### A wanted minimum direct gap for SrSe (rock salt) by adjusting the biaxial strain in the (001) plane

The question is which biaxial strain in the (001) plane gives SrSe (rock salt) a minimum direct gap of 2.51 eV, with a tolerance of 0.01 eV. PBEsol calculations in GPAW 26.7.0 settle it. Runs are restricted to -3.6, -2.4, -1.2 and 0 %, and the search is confined to these settings.

A first run at 0 % yields 2.66 eV.
The first run used the setting at one end of the range, and its result was too high. Only settings on one side remain, so the next run used -2.4 %, which gave 2.51 eV.
This is within the tolerance. The search is complete after two runs.